The question here is at which strain along [0001] under uniaxial stress the transverse strain of ScTe (NiAs type) reaches 0.7 %, within 0.1 %, and calculations with MACE-MPA-0 in MACE are used to answer it. At our disposal are runs at the settings -2.4, -1.2, +1.2 and +2.4 % and at no others, and it is within this set that the answer has to be found.

Starting at +1.2 %, one obtains −0.6 %.
It is known that a crystal that is stretched in one direction usually shrinks across it. With the current value too low, this fixes the side on which the search must continue, and the run with −2.4 % returned 1.3 %.
The last two runs, joined by a straight line, suggest that the target is reached at about −1.3 %. We therefore take −1.2 %, the nearest setting, and obtain 0.6 %.
The result falls within the tolerance of the target, and the search is complete after three runs.

For reference, the table below lists every run discussed so far, arranged in the sequence in which each was made.

| strain (%) | transverse strain (%) |
|---|---|
| 1.2 | −0.6 |
| −2.4 | 1.3 |
| −1.2 | 0.6 |